We want the volume per atom of Al5AsP4 (Imm2) to come to 20.61 Å³, give or take 0.02 Å³, and we look for the strain along [100] under uniaxial stress that does this. Each run is a PBEsol calculation in VASP 6.6.1. Only -3, -2, -1 and 0 % can be chosen as settings for a run.

At 0 %, the starting point, the result is 20.93 Å³.

At this point the value is too high. Recall that stretching a crystal usually gives it more volume. Following this, we move to −2 %, which gives 20.72 Å³.

A straight line through the last two runs reaches the target at about −3.0 %. The nearest setting available is −3 %, and it gives 20.62 Å³.

That is within the tolerance, and the search ends here.